Using PBE+D3(BJ) in GPAW 26.7.0, the energy above the bulk is calculated for one candidate after another, in order to find which of 10 sheets that contain iodine reaches 0.224 J/m² within 0.005 J/m².

Earlier calculations provide the mean nearest-neighbour distance for every candidate, as shown below.

<table>
<tr><th>candidate</th><th>form</th><th>mean nearest-neighbour distance (Å)</th></tr>
<tr><td>Bi2I5Br</td><td>single layer</td><td>3.02</td></tr>
<tr><td>AlCuAsI</td><td>single layer</td><td>2.49</td></tr>
<tr><td>TiIN</td><td>single layer</td><td>2.28</td></tr>
<tr><td>SbAsI6</td><td>single layer</td><td>2.90</td></tr>
<tr><td>Y2C2IBr</td><td>single layer</td><td>2.21</td></tr>
<tr><td>YSbI6</td><td>single layer</td><td>3.02</td></tr>
<tr><td>CrI2</td><td>4 layers</td><td>2.74</td></tr>
<tr><td>Bi2PICl2</td><td>2 layers</td><td>2.75</td></tr>
<tr><td>BiSbI6</td><td>single layer</td><td>3.05</td></tr>
<tr><td>AlCuI4</td><td>single layer</td><td>2.76</td></tr>
</table>

Among sheets that contain iodine, the energy above the bulk has in earlier results mostly fallen as the mean nearest-neighbour distance rises, and the search is guided accordingly. The first candidate is Y2C2IBr, whose energy above the bulk comes out as 0.265 J/m². The result lies above the target. The next choice is therefore AlCuAsI, whose mean nearest-neighbour distance of 2.49 Å is larger. Its result is 0.602 J/m². The rule of thumb fails for AlCuAsI, whose result moved away from the target. The mean nearest-neighbour distance is thus not decisive on its own, and further candidates are calculated. To lower the result, the search moves to a larger mean nearest-neighbour distance: BiSbI6, with 3.05 Å, gives 0.199 J/m². To raise the result, the search moves to a smaller mean nearest-neighbour distance: Bi2I5Br, with 3.02 Å, gives 0.191 J/m². The value for Bi2I5Br departs from the target, contrary to expectation from the mean nearest-neighbour distance. Other factors evidently play a part. The search proceeds. As the value falls short of the target, the next candidate should have a smaller mean nearest-neighbour distance. This is SbAsI6, at 2.90 Å, which gives 0.223 J/m². The search is thus complete: this crystal meets the requirement within the tolerance.